### Finding a crystal with a target maximum zone-centre phonon frequency without LO shift among crystals that contain zirconium

Out of 10 crystals that contain zirconium, which has a maximum zone-centre phonon frequency without LO shift of 687.27 cm⁻¹, within 10.00 cm⁻¹? I computed candidates one after another with PET-OMat-S in UPET 0.3.1.

Each candidate's bulk modulus, from earlier calculations:

| candidate | bulk modulus (GPa) |
|---|---|
| ZrNb3C2N2 (P3m1) | 268 |
| ZrHf2CN2 (Imm2) | 238 |
| Zr2NbWC4 (C2/m) | 264 |
| ScZrMnCo (P4mm) | 99 |
| Zr2TaSiC2 (P3m1) | 185 |
| ZrAlN2 (P-3m1) | 222 |
| Zr2HfTiN4 (P4/mmm) | 245 |
| ZrPdRuSi2 (I-4m2) | 174 |
| Zr3HfN4 (Cmmm) | 239 |
| ScZrPd4 (F-43m) | 148 |

Earlier results for crystals that contain zirconium show that a higher bulk modulus mostly goes with a higher maximum zone-centre phonon frequency without LO shift, which guides the choice here. ZrAlN2 goes first and gives a maximum zone-centre phonon frequency without LO shift of 628.17 cm⁻¹. Fell short. Next, Zr2HfTiN4, whose bulk modulus is higher at 245 GPa, gives 513.41 cm⁻¹. Zr2HfTiN4 breaks the rule of thumb and moves away from the target. The bulk modulus isn't everything. As the value fell short of the target, ZrNb3C2N2, whose bulk modulus is higher at 268 GPa, was calculated next and gave 689.65 cm⁻¹. It matches 687.27 cm⁻¹, which ends the search after three runs.